Finding the pressure that gives YB2 (P6/mmm) a target lattice parameter a

Using r2SCAN in the unnamed plane-wave code, we looked for the pressure at which the lattice parameter a of YB2 (P6/mmm) equals 3.261 Å to within 0.004 Å. The calculations can only be carried out at 0, 3, 6 and 12 GPa, so the answer has to come from among these settings.

The first run, at 0 GPa, gives 3.300 Å. Our current value is too high. Physics points the way here: pressure usually shortens the lattice parameters. Following that, we moved to 3 GPa and obtained 3.281 Å. From a straight line through the previous two points, the target should lie at roughly 6.2 GPa. Running at the nearest setting, 6 GPa, gives 3.263 Å. With 3.263 Å at 6 GPa, the target of 3.261 Å is met, and the search ends after three runs.